We look for the strain along [111] under uniaxial stress that gives Ti3Sn (Cu3Au type) a volume per atom of 17.87 Å³, within 0.01 Å³. Each run is an HSE06 calculation in the unnamed code. Only the settings -0.5, 0, +0.5 and +1 % can be used for the runs.

The search starts at 0 %, with a result of 17.81 Å³. The value so far is too low. Since stretching a crystal usually gives it more volume, we move to +1 %. It gives 17.93 Å³. We draw a straight line through the last two results. It meets the target at about +0.50 %. We run at +0.5 %, the closest setting we have, and get 17.87 Å³. This is close enough to 17.87 Å³. We stop after three runs.